Here we look for a crystal with a band gap of 6.93 eV, within 0.10 eV, among 9 crystals of two elements. One candidate at a time is calculated with PBE+D3(BJ) using CP2K. For the geometry, the structures were taken as relaxed earlier with PBEsol.

The mean atomic mass of each candidate is already known, as listed in the table below.

```
candidate	mean atomic mass (u)
Ga2O3 (C2/m)	37.49
Bi2O3 (Pccn)	93.19
MgF2 (rutile)	20.77
ZnS (wurtzite)	48.72
GaSn11 (Cm)	114.63
GaSb (Pa-3)	95.74
GeO2 (P6_3/mmc)	34.88
Ag3Sb (Pmm2)	111.34
Ge3Sn (C2/m)	84.15
```

Since earlier results for crystals of two elements show that a higher mean atomic mass mostly comes with a smaller band gap, the mean atomic mass gives us a hint about where to look.

First on the list is Ge3Sn, which gives a band gap of 0.00 eV.

That falls short, so the next candidate is MgF2, with a lower mean atomic mass of 20.77 u. Its result is 6.96 eV.

That value is close enough to the target of 6.93 eV, and this crystal is the one the search was after. It took two runs.